The task is to find which of 8 crystals that contain arsenic has a density of 4.593 g/cm³, within 0.040 g/cm³. The density is calculated for one candidate at a time with r2SCAN+D3(BJ)-ATM in the unnamed plane-wave code. We already have the mean atomic mass for all candidates, as listed here.

```
candidate            mean atomic mass (u)
Al5SbAs4 (Imm2)                     55.64
Zn3Al3SbAs2Se3 (Cm)                 65.47
As2SeSBr2 (P2_1/m)                  70.11
Ga3Sb2As (P3m1)                     87.94
AlGa3As2P2 (Cm)                     55.99
BAs (zinc blende)                   42.87
Sc5As4Se (I4/m)                     60.34
AlGaIn2Sb3As (Cm)                   95.82
```

To choose the next candidate, the workflow relies on earlier results for crystals that contain arsenic: in these, a higher mean atomic mass mostly comes with a higher density. First up is AlGaIn2Sb3As, with a result of 5.311 g/cm³. Too high, so we choose a lower mean atomic mass. The next candidate is As2SeSBr2 (70.11 u), which gives 4.619 g/cm³. This crystal therefore meets the target of 4.593 g/cm³, and the search is complete after two runs.